## Tuning the mean nearest-neighbour distance of InP (zinc blende) through the biaxial strain in the (001) plane

The mean nearest-neighbour distance of InP (zinc blende) should come to 2.552 Å, within 0.001 Å. The question is which biaxial strain in the (001) plane achieves this, and rev-vdW-DF2 calculations in VASP settle it. Runs were possible at a fixed set of values, namely -2, -1, 0, +1 and +2 %.

The search begins at +1 %, which gives 2.575 Å. The result is too high. Basic physics says that stretching a crystal usually moves its atoms apart. This makes 0 % the sensible next setting. It returns 2.567 Å. A linear estimate from the last two runs puts the target near -1.9 %. We run at -2 %, the nearest setting. The result is 2.552 Å. That counts as a match for 2.552 Å. The search stops after three runs.